A beginner's guide to choosing among crystals of space group I-42d by band gap

Using evGW@r2SCAN in VASP, we calculate the band gap of one candidate at a time, looking among 10 crystals of space group I-42d for one that gives 2.20 eV within 0.20 eV. The geometry of each crystal comes from an earlier relaxation with HSE06, a separate method. Here is the mean atomic mass of each candidate, known before the search begins.

<table>
<tr><th>candidate</th><th>mean atomic mass (u)</th></tr>
<tr><td>BeGeP2</td><td>35.9</td></tr>
<tr><td>LiGaS2</td><td>35.2</td></tr>
<tr><td>SnS2</td><td>60.9</td></tr>
<tr><td>SnSe2</td><td>92.2</td></tr>
<tr><td>GaAuS2</td><td>82.7</td></tr>
<tr><td>GeSe2</td><td>76.9</td></tr>
<tr><td>ZnSnAs2</td><td>83.5</td></tr>
<tr><td>GaCuTe2</td><td>97.1</td></tr>
<tr><td>SiO2</td><td>20.0</td></tr>
<tr><td>ZnGeAs2</td><td>72.0</td></tr>
</table>

Earlier results for crystals of space group I-42d show that those with a higher mean atomic mass mostly have a smaller band gap. We can use this to guide our choice.

Our first calculation is for SiO2, with a result of 10.14 eV. We are above the target, so we go to GaCuTe2, whose mean atomic mass of 97.1 u is higher. This gives 1.18 eV. A linear estimate from the last two results suggests a mean atomic mass of about 88.3 u. Among the crystals still left, SnSe2 is nearest, at 92.2 u. Its result is 2.97 eV. The search is now finished, and it has not found the crystal we were after. From the rule behind the search and the values computed so far, the mean atomic mass should fall between 92.2 u and 97.1 u. Checking the remaining candidates shows that none of them is in this range. The nearest result came from SnSe2, at 2.97 eV.